Finding the pressure at which Ru (hcp) reaches a target lattice parameter a

Problem: for Ru (hcp), which pressure brings the lattice parameter a to 2.6987 Å within 0.0020 Å? Each trial is a GFN1-xTB calculation in tblite. The available settings are limited to 0, 2, 4, 6 and 8 GPa.

At 0 GPa, the first run gives 2.7314 Å. So far the result is too high, and pressure usually shortens the lattice parameters. This points to 4 GPa, which gives 2.7146 Å. By a straight line through the last two runs, the target lies at about 7.8 GPa. Running 8 GPa, the closest available, yields 2.6995 Å. Close enough to 2.6987 Å, within the tolerance. Done.